Target lattice parameter a of La2HfPbO6 (R-3) by varying the pressure

We searched for the pressure that brings the lattice parameter a of La2HfPbO6 (R-3) to 6.1280 Å within 0.0040 Å, using PET-OMat-S in UPET. No setting other than 0, 1.5, 3 and 6 GPa can be run.

The first run, at 3 GPa, gives 6.1648 Å.

The value so far is too high. Since pressure usually shortens the lattice parameters, the next setting is 6 GPa, which gives 6.1296 Å.

That matches 6.1280 Å within tolerance, so the search stops here, after two runs.